Which strain along [010] under uniaxial stress brings the volume per atom of Al2B4Sb2As3P (Cm) to 17.57 Å³, within 0.03 Å³? HSE06 calculations in the unnamed code give the answer. Settings are limited to -3, -1.5, 0, +1.5 and +3 %.

A first run at 0 % yields 17.74 Å³.

Stretching a crystal usually gives it more volume. With the current value too high, the next setting is −1.5 %, which yields 17.56 Å³.

The result is within tolerance, which ends the search after two runs.

By interpolation between runs, the value 17.57 Å³ falls at about −1.42 %.